Searching among crystals of three elements for a chosen minimum direct gap

Out of 10 crystals of three elements, one is sought whose minimum direct gap equals 0.54 eV within 0.07 eV. The minimum direct gap is computed candidate by candidate with SCAN in VASP. The crystal structures were relaxed beforehand with PBE. The table below lists the candidates together with their mean atomic mass, which is already known.

| candidate | structure | mean atomic mass (u) |
|---|---|---|
| MgSnO2 | Imma | 43.75 |
| TiFeO3 | R3c | 30.34 |
| Al6InSb7 | R3m | 80.65 |
| GeSn3O8 | P2/m | 46.40 |
| BaSbCl | Cc | 98.18 |
| ZrPbTe3 | P4mm | 136.24 |
| In5AsP4 | Imm2 | 77.29 |
| MgCdSe2 | P3m1 | 73.66 |
| Hf3TiO8 | Pmm2 | 59.28 |
| Cu2PbO2 | C2/c | 73.26 |

Among crystals of three elements, a higher mean atomic mass mostly goes with a smaller value of the minimum direct gap, according to earlier results. The search uses this relation.

1. For the first candidate, MgCdSe2, the minimum direct gap is 1.73 eV.
2. Since the result is too high, a candidate with a higher mean atomic mass is chosen. BaSbCl has a mean atomic mass of 98.18 u and gives 0.57 eV.

With this result the sought crystal is found. The search is complete.